# Density across crystals that contain arsenic: locating a match

One candidate at a time, PBEsol calculations in VASP 6.6.1 give the density of 9 crystals that contain arsenic until one reaches 5.17 g/cm³, within 0.06 g/cm³.

For all candidates, the mean atomic mass is available beforehand:

| candidate | structure | mean atomic mass (u) |
|---|---|---|
| Al3In5AsP7 | Cm | 59.17 |
| Al2Ga3SbAs4 | R3m | 68.46 |
| Ca6As3BrCl2 | P31m | 51.34 |
| Al3GaSb3As | Pm | 73.86 |
| Ga6As3PN2 | P1 | 58.51 |
| Al2GaBiAs2 | I-4m2 | 80.42 |
| In7SbAs2P4 | Cm | 85.66 |
| Al3Tl3Sb2AsP3 | P31m | 92.12 |
| MoAs2 | Pa-3 | 81.93 |

Earlier results for crystals that contain arsenic show that a higher mean atomic mass mostly goes with a higher density. This guides the choice.

A first run on Al3In5AsP7 returns a density of 4.15 g/cm³. Below target, so Al3GaSb3As is chosen for its higher mean atomic mass of 73.86 u. It yields 4.47 g/cm³. The last result is below the target, so the search moves to a higher mean atomic mass. MoAs2, with 81.93 u, gives 6.90 g/cm³. The last two points suggest, on a straight line, a mean atomic mass of about 76.18 u. With 80.42 u, Al2GaBiAs2 is the closest remaining choice, giving 5.22 g/cm³. That matches 5.17 g/cm³ within the tolerance, so this is the crystal.